## Setting the volume per atom of KF (rock salt) by adjusting the share of K replaced by Rb

Target: a volume per atom of 21.3 Å³ for KF (rock salt), within 0.2 Å³. The share of K replaced by Rb is varied in PET-MAD-S 1.6+D3(BJ) runs with UPET 0.3.1. Calculations can be done at 0, 16.7, 66.7, 83.3 and 100 % and at no other settings.

At 66.7 %, the first run gives 20.7 Å³. Too low. One run gives no direction, so the second is at 0 %, giving 18.5 Å³.

A straight line through the two latest runs hits the target at about 85 %. At 83.3 %, the nearest available setting, the result is 21.3 Å³. The target, 21.3 Å³, is reached within tolerance, so the search ends here after three runs.